### Search for a target ionisation energy among films that contain indium

I go through 10 films that contain indium one by one, calculating the ionisation energy with HSE06@PBE in GPAW 26.7.0, until one is within 0.09 eV of 5.09 eV. The structures were relaxed beforehand with r2SCAN, not with the method used here. The band gap of every candidate is known from earlier calculations. I list them here.

| candidate | crystal structure | film | band gap (eV) |
|---|---|---|---|
| AlIn2As3(100) | I-4m2 | 10.5 Å | 1.4 |
| Ga2InAs3(010) | Cmc2_1 | 3.5 Å | 2.3 |
| YGaIn2N4(010) | Cm | 7.1 Å | 1.9 |
| Al2InSb3(100) | Imm2 | 8.9 Å | 1.4 |
| LiInO2(110) | I4_1/amd | 4.6 Å | 2.5 |
| GaInO3(11-20) | R3c | 10.5 Å | 2.9 |
| AlGaInAs3(11-20) | P3m1 | 6.2 Å | 1.0 |
| InAlN2(100) | Pna2_1 | 8.6 Å | 2.1 |
| In2O3(100) | C2/m | 11.6 Å | 2.1 |
| GaIn2P3(010) | Imm2 | 12.1 Å | 1.8 |

For films that contain indium, earlier results suggest that the ionisation energy is mostly higher where the band gap is larger. I pick candidates on that basis.

1. The first crystal I calculate is YGaIn2N4(010), with an ionisation energy of 5.24 eV.
2. That is above the target. I move to a smaller band gap and take GaIn2P3(010) (1.8 eV), which gives 5.46 eV.
3. For GaIn2P3(010) the value went the wrong way despite its band gap, so the rule of thumb does not hold every time. The search continues. Since the value is too high, I pick Al2InSb3(100), whose band gap is smaller at 1.4 eV. Result: 5.07 eV.

This is the crystal sought. Search finished after three runs.